This search looks for the pressure that gives Fe2Co3Au3 (Pmmm) a lattice parameter a of 3.6728 Å, to within 0.0060 Å. Each run is a PET-OMat-S calculation in UPET. The possible settings are 0, 4, 8 and 16 GPa. Values between them were not calculated.

The first run, at 0 GPa, gives 3.7921 Å. So far the value was too high. The search moved to 4 GPa because pressure usually shortens the lattice parameters. This run gave 3.7606 Å. By a linear estimate, the target lies at about 15.1 GPa. The run is made at 16 GPa, the nearest possible setting. It yields 3.6728 Å. The value is within the tolerance of the target, so the search stopped.